Calculations with LDA in SIESTA 5.4.2 locate the thickness of a film with (110) faces that brings the band gap of SrSe (rock salt) to 1.649 eV, within 0.040 eV. The runs are restricted to 6.6, 11, 15.4 and 19.7 Å.

The search starts at 19.7 Å, with 1.820 eV. Since the result at the extreme setting was already too high, the search continues on the one remaining side with 15.4 Å, which gives 1.804 eV.

Continuing in the same direction to 6.6 Å gives 1.031 eV. Since the target falls between the runs at 6.6 Å and 15.4 Å, the next run, at 11 Å, gives 1.652 eV. This meets the target within the tolerance and concludes the search.

The following table lists all runs in chronological order.

| thickness (Å) | band gap (eV) |
|---|---|
| 19.7 | 1.820 |
| 15.4 | 1.804 |
| 6.6 | 1.031 |
| 11 | 1.652 |